Using r2SCAN in VASP 6.6.1, I went through 12 crystals that contain indium one at a time to find one with a minimum direct gap of 0.97 eV, allowing 0.05 eV. The crystal structures had been relaxed with r2SCAN+D3(BJ) before these calculations. The mean atomic mass of each candidate was already known and is listed below.

| candidate | mean atomic mass (u) |
|---|---|
| GaIn5Te3Se3 (Cm) | 105 |
| Mg2In2Te2Se3 (P-3m1) | 86 |
| In2TeSe (P3m1) | 109 |
| Mg2In2Te2S3 (P-3m1) | 70 |
| In4TeSe2S (Cm) | 97 |
| In2Se3 (R-3m) | 93 |
| GaInSeS (R3m) | 74 |
| Ga4In4Se7S (P3m1) | 83 |
| ScInSe3 (P3m1) | 79 |
| GaIn2Se3 (P1) | 89 |
| In2SbI (P6_3mc) | 120 |
| In6Se5S (Cm) | 93 |

Among crystals that contain indium, earlier results showed mean atomic mass and minimum direct gap mostly moving in opposite directions: a higher mean atomic mass usually meant a smaller minimum direct gap. This guided the choice. First I calculated In6Se5S. Its minimum direct gap was 0.89 eV. Since the value was too low, I went for Mg2In2Te2Se3, with a lower mean atomic mass of 86 u. It came out at 1.86 eV. Since the value was too high, I went for GaIn2Se3, with a higher mean atomic mass of 89 u. It came out at 0.99 eV. Since that was close enough to 0.97 eV, this crystal was the one sought.